A target effective hole mass among crystals of four elements

This section searches 11 crystals of four elements for one with an effective hole mass of 0.58 mₑ, to within 0.06 mₑ. Candidates are calculated one at a time with AM05 in SIESTA. Structural relaxation had been carried out with PBE before the properties were calculated. For each candidate, the minimum direct gap is already known from earlier calculations. These values are listed below.

| candidate | structure | minimum direct gap (eV) |
|---|---|---|
| LaAl2BiO6 | R32 | 2.66 |
| Mg2ZnCdO4 | P4mm | 1.69 |
| MgZnCd2O4 | P3m1 | 0.40 |
| HfTiPb2O6 | P4mm | 2.79 |
| ZrSnPb2O6 | P4/mmm | 2.23 |
| Sc3Al2BN6 | P3m1 | 2.67 |
| B3SbAsP | P3m1 | 1.47 |
| Zn4HgTeSe4 | Imm2 | 0.50 |
| Ba2NbInO6 | Amm2 | 2.74 |
| ScAlInN3 | P3m1 | 1.49 |
| NbSbH2O6 | R-3 | 2.48 |

For crystals of four elements, it is known from earlier results that the minimum direct gap and the effective hole mass mostly rise together: those with a larger minimum direct gap tend to have a larger effective hole mass. This served as a guide in choosing. For Sc3Al2BN6, the first candidate, the effective hole mass is 1.80 mₑ. As this is above the target, the next candidate is B3SbAsP, whose minimum direct gap of 1.47 eV is smaller. Its calculation yields 0.26 mₑ. A linear estimate from the two most recent results places the target near a minimum direct gap of 1.72 eV. Among the crystals left, Mg2ZnCdO4, with 1.69 eV, is closest and yields 0.72 mₑ. The last two results define a straight line that reaches the target at a minimum direct gap of about 1.62 eV. Of the candidates not yet calculated, ScAlInN3 (1.49 eV) is closest, and its result is 0.61 mₑ. This crystal is therefore the one that was sought, found after four runs.